# A search among films with (110) faces for a chosen ionisation energy

We look among 14 films with (110) faces for one with an ionisation energy of 5.056 eV, within 0.100 eV. The ionisation energy is calculated with PBE in Quantum ESPRESSO, one candidate after another. Earlier calculations provide the band gap of every candidate. These values are collected in the following table.

\begin{tabular}{lrrr}
\hline
candidate & crystal structure & film & band gap (eV) \\
\hline
CsRbClF(110) & P4mm & 12.6 Å & 4.623 \\
SnO2(110) & – & 7 Å, Sn at the surface & 1.478 \\
Na2HgO2(110) & I4/mmm & 7.4 Å & 1.963 \\
CuBr(110) & zinc blende & 10.1 Å & 1.024 \\
In2Ge2O7(110) & C2/m & 5.3 Å & 1.563 \\
GaCuSe2(110) & I-42d & 6.0 Å & 0.784 \\
GaP(110) & zinc blende & 7.8 Å & 1.299 \\
InSb(110) & – & 9 Å, Sb at the surface & 0.703 \\
GeO2(110) & rutile & 6.3 Å & 1.755 \\
GaSb(110) & zinc blende & 13.2 Å & 0.397 \\
MgCO3(110) & Pnma & 7.0 Å & 3.792 \\
SiC(110) & zinc blende & 15.4 Å, H-capped & 1.691 \\
LiAgF2(110) & I-42d & 5.5 Å & 2.357 \\
CdS(110) & zinc blende & 8.3 Å & 1.638 \\
\hline
\end{tabular}

For films with (110) faces, earlier results indicate that the ionisation energy is mostly higher where the band gap is larger. The choice of candidates follows this trend. Starting with GeO2(110), we obtain an ionisation energy of 8.036 eV. To bring the value down, the next candidate is GaSb(110), with a smaller band gap, namely 0.397 eV. Its result is 4.481 eV. A straight line through the last two results puts the target at a band gap of about 0.617 eV. Of the candidates left, InSb(110) comes nearest, at 0.703 eV, and it gives 4.575 eV. We are below the target, so a crystal with a larger band gap comes next. For GaP(110), with 1.299 eV, the value is 5.381 eV. Drawing a straight line through the last two results, we expect the target near a band gap of 1.059 eV. The closest remaining candidate is CuBr(110) (1.024 eV), which yields 5.027 eV. This value lies within the tolerance of the target, so this crystal is the one we were looking for.